I sought the biaxial strain in the (001) plane at which the volume per atom of Ta5Ge3 (I4/mcm) comes to 16.966 Å³ with a tolerance of 0.020 Å³, running PET-OMat-S calculations in UPET 0.3.1 at several settings. The available data are limited to the settings -0.75, 0, +0.75 and +1.5 %.

I started the search at -0.75 %, where the value comes out as 16.652 Å³. It is known that stretching a crystal usually gives it more volume. With the current value too low, this points me towards 0 %, where the result is 16.806 Å³. The straight line through the previous two results meets the target near +0.78 %. I chose +0.75 % as the closest setting and obtained 16.964 Å³. The result falls within the tolerance, and three runs were enough to reach it.